Find the pressure for which the minimum direct gap of RbPb2I5 (I4/mcm) equals 1.710 eV, within 0.020 eV. The calculations use PBEsol and run in VASP. The allowed settings are 0, 2, 4 and 6 GPa. We cannot run a calculation at any other setting.

The first setting is 6 GPa. The value there is 1.546 eV. Since the first run sits at the end of the range and gives a value that is too low, only one direction is open. We try 2 GPa. This gives 1.867 eV. Draw a straight line through the last two results. It meets the target near 4.0 GPa. We run at 4 GPa, the closest setting. The result is 1.701 eV. That is within the tolerance, and no further run is needed.